This part concerns Mg3Zn2O5 (R-3m). Using rigid-ion Morse calculations in LAMMPS, I search for the strain along [0001] under uniaxial stress at which its volume per atom is 9.40 Å³, give or take 0.01 Å³. I have set up calculations at -1.5, 0, +1.5 and +3 % only. Settings between these values are not possible.

I started at 0 %, which gives 9.33 Å³. The value so far was too low. Since stretching a crystal usually gives it more volume, I moved to +3 %, on the side this points to, and obtained 9.49 Å³. Drawing a straight line through the last two results, I estimate the target at roughly +1.3 %. I ran the closest available setting, +1.5 %, and got 9.41 Å³. That is close enough to the target of 9.40 Å³, and the search ends here.